Finding the strain along [010] under uniaxial stress at which BC2N (Pmm2) reaches a given minimum direct gap

At which strain along [010] under uniaxial stress does the minimum direct gap of BC2N (Pmm2) reach 3.03 eV, within 0.03 eV? Calculations with G0W0@PBE in ABINIT answer this. Structures were relaxed beforehand with PBE. Runs are available only at 0, +1.5, +3 and +4.5 %.

The first run, at 0 %, gives 3.25 eV. With the first run at an extreme setting and its value too high, the search can only continue to one side. +3 % gives 2.81 eV. From a straight line through the last two runs, the estimate is +1.5 %. The run at +1.5 %, nearest to it, gives 3.04 eV. That is within tolerance, so no further run is needed. The search took three runs.